**Among films with (100) faces, one crystal with the wanted ionisation energy**

This search covers 11 films with (100) faces. The target is an ionisation energy of 5.149 eV, within 0.070 eV, calculated with PBEsol in GPAW for one candidate at a time. Values of band gap from prior calculations are available for all candidates:

| candidate | crystal structure | film | band gap (eV) |
|---|---|---|---|
| ZnCd2SeS2(100) | Imm2 | 8.1 Å | 1.722 |
| LiAlBr4(100) | Cmmm | 8.4 Å | 1.467 |
| Al2GaAs3(100) | Imm2 | 8.0 Å | 1.021 |
| Ba2ZrS4(100) | I4/mmm | 12.3 Å | 0.797 |
| SrHBr(100) | P4/nmm | 6.3 Å | 3.609 |
| MgCd2Se3(100) | I-4m2 | 6.4 Å | 1.748 |
| ZnHg2Te2Se(100) | Imm2 | 4.4 Å | 1.289 |
| Ca2ZrGeB2P2(100) | – | 8 Å, Zr at the surface | 0.260 |
| SnSiO4(100) | Pmn2_1 | 5.9 Å | 1.412 |
| Al4GaAs5(100) | I-4 | 18.0 Å | 0.637 |
| YAgTe2(100) | P-42_1m | 17.3 Å | 0.631 |

For films with (100) faces, previous results indicate that the ionisation energy is mostly higher where the band gap is larger. Candidates are chosen accordingly.

The first candidate is MgCd2Se3(100), whose ionisation energy comes out as 5.732 eV. This is too high, so a crystal with a smaller band gap is taken next: ZnHg2Te2Se(100), whose band gap is 1.289 eV. It gives 5.115 eV. This lies within the tolerance of the target, and the crystal is the one looked for. The search ends after two runs.